Question: at which pressure does the volume per atom of SiPbC2 (Pmm2) reach 15.37 Å³, within 0.03 Å³? Answered with rev-vdW-DF2 calculations in VASP. Runs are limited to 0, 0.5, 1, 1.5 and 2 GPa.

Run 1 at 0 GPa yields 15.67 Å³.

So far the result is too high. Because pressure lowers the volume per atom, the search moves to 0.5 GPa. The result there is 15.50 Å³.

On a straight line through the last two runs, the target falls at about 0.88 GPa. The run at 1 GPa, closest to that, gives 15.37 Å³.

Result at 1 GPa: 15.37 Å³, which meets the target.